Calculations with VASP at the PBEsol level are used to find the strain along [110] under uniaxial stress at which ScPb2SbO6 (P4/mmm) has a density of 8.49 g/cm³ ± 0.01 g/cm³. Runs exist for -3, -2, -1 and 0 % only. Other settings are not covered.

A first calculation at 0 % gives 8.45 g/cm³.

-2 % is chosen next. The value so far is too low, and stretching a crystal usually lowers its density. The run with -2 % gives 8.53 g/cm³.

From the last two points, a straight line predicts the target at about -1.0 %. Running at -1 %, the nearest available value, gives 8.49 g/cm³.

This is within the tolerance, and the search ends.